**Which of the crystals that contain selenium has the electronic permittivity we need**

I looked for one of 13 crystals that contain selenium with an electronic permittivity of 5.2 within 0.2, calculating the candidates one by one with PBE in VASP 6.6.1.

The candidates' band gaps, from calculations done earlier, are set out in this table:

\begin{tabular}{lrr}
\hline
candidate & structure & band gap (eV) \\
\hline
NbCu3Se4 & P-43m & 1.37 \\
Be4SeS3 & P-43m & 2.66 \\
ZnAlGaSe4 & I-4 & 1.83 \\
Sc3CuSe2S3 & P-62m & 1.36 \\
Rb2Se & antifluorite & 1.79 \\
BeSe & P4\_2/mnm & 2.92 \\
Rb8SeS3 & Pm-3m & 1.90 \\
K8SeO3 & Pm-3m & 1.40 \\
NbCu3Se3S & R3m & 1.40 \\
Be2SeS & P-4m2 & 2.51 \\
ScBiSeO2 & I4mm & 1.25 \\
VCu3SeS3 & R3m & 0.94 \\
KAuSeO6 & P312 & 1.46 \\
\hline
\end{tabular}

Earlier results for crystals that contain selenium show that those with a larger band gap mostly have a lower electronic permittivity, and I used that to guide the choice.

The search began with NbCu3Se3S, giving 7.0.

Being above the target, this pointed towards a larger band gap, so I took Rb8SeS3 next, with a band gap of 1.90 eV, and got 3.2.

A linear estimate based on the last two runs points to a band gap of about 1.64 eV, so I took Rb2Se, whose band gap of 1.79 eV is the nearest remaining. It gave 3.3.

Being below the target, this pointed towards a smaller band gap, so I took KAuSeO6 next, with a band gap of 1.46 eV, and got 5.1.

So this is the crystal in question, and the search ended after four runs.